Calculations with PET-OMat-S in UPET are used to identify the pressure that brings the volume per atom of Ni2PtSi2Ge (Pmm2) to 12.428 Å³, within 0.100 Å³. Results can be obtained at 0, 4, 8 and 16 GPa, and at no other settings.

An initial calculation at 0 GPa yields 13.350 Å³.
It is known that pressure lowers the volume per atom. As the value at this stage is too high, the search proceeds to 4 GPa, which gives 13.020 Å³.
According to a linear estimate from the last two runs, the target lies at about 11.2 GPa. The calculation is carried out at 8 GPa, the nearest available setting, and produces 12.734 Å³.
A linear estimate based on the last two results places the target near 12.3 GPa. The run is therefore made at 16 GPa, the closest available setting, and yields 12.252 Å³.
Although the results for the adjacent settings 8 GPa and 16 GPa enclose the target of 12.428 Å³, both lie outside the tolerance. Of the two, 16 GPa gives the closer value, 12.252 Å³. On a linear interpolation the target would be reached at about 13.1 GPa.